We next determine the biaxial strain in the (001) plane that gives BaSnO3 (cubic perovskite) a volume per atom of 14.13 Å³, within 0.01 Å³, through a series of rigid-ion Morse calculations in LAMMPS. Runs are available at -0.5, 0, +0.5 and +1 % and at no other settings.

Beginning at 0 %, we find 14.04 Å³. The value so far is too low. Since stretching a crystal usually gives it more volume, the next run moved to +0.5 %, which gave 14.13 Å³. That result lies within the tolerance, and no further runs were needed. The search took two runs in total.